This section reports on a search among 12 crystals that contain titanium for one with a longitudinal speed of sound of 4.65 km/s, with a tolerance of 0.10 km/s. Each candidate is calculated in turn with MACE-MPA-0 in MACE.

Earlier calculations give the following values of the mean nearest-neighbour distance for the candidates.

```
candidate             mean nearest-neighbour distance (Å)
TiNb2CN2 (I4/mmm)                                    2.13
Ti2TaN3 (P-6m2)                                      2.17
TiSi2Ge4SnO16 (Pmm2)                                 1.85
TiO2 (C2/m)                                          1.87
Ti2VCrC4 (C2/m)                                      2.07
Ti2FeMo (P2/m)                                       2.58
MgTi4MnO8 (F-43m)                                    2.02
Sr2ZrTiO6 (Amm2)                                     2.12
BaCaTi2O6 (Cmcm)                                     2.12
LaTiSi (I4_1md)                                      2.79
Ti2Co5Ir (Amm2)                                      2.51
Hf3TiSi4 (Cmmm)                                      2.61
```

For crystals that contain titanium, a larger mean nearest-neighbour distance has mostly been accompanied by a lower longitudinal speed of sound in earlier results. This relation is used to direct the search. The search started from Ti2TaN3, for which the calculated longitudinal speed of sound is 7.54 km/s. The result lies above the target. Accordingly, LaTiSi was selected, whose mean nearest-neighbour distance of 2.79 Å is larger. Its calculation yielded 4.56 km/s. This identifies the crystal sought, and no further candidates need to be examined.